### The maximum zone-centre phonon frequency without LO shift of crystals of space group I4/mmm and the search for a match

Which of 12 crystals of space group I4/mmm comes to a maximum zone-centre phonon frequency without LO shift of 180.5 cm⁻¹, within 20.0 cm⁻¹, is found by calculating the candidates one after another with PET-OMat-S in UPET 0.3.1.

Each candidate comes with a known mean atomic mass, as listed here.

```
candidate,mean atomic mass (u)
YNi2P2,54
Ti3NbN4,37
Sc4InN5,36
TiGa5Cu2,65
TaSi2,79
MnP4,36
Fe3Co2,57
CoCu2,62
Al7CuRu8,66
Hf8Cr,164
V3Cu2,56
Cu2Pb,111
```

Previous results for crystals of space group I4/mmm point to a pattern. Those with a higher mean atomic mass tend to have a lower maximum zone-centre phonon frequency without LO shift, and this pattern steers the search.

1. First in line is CoCu2, with a result of 240.9 cm⁻¹.
2. The result is above the target. Turning to a crystal with a higher mean atomic mass, we pick TaSi2 (79 u) and get 341.4 cm⁻¹.
3. The result for TaSi2 moved away from the target, against the rule of thumb, so the mean atomic mass is not all that counts. The search goes on. To bring the value down toward the target, we take Cu2Pb, with a higher mean atomic mass of 111 u. Its result is 175.6 cm⁻¹.

The value now falls within the accepted range around the target, so this is the crystal the search was after.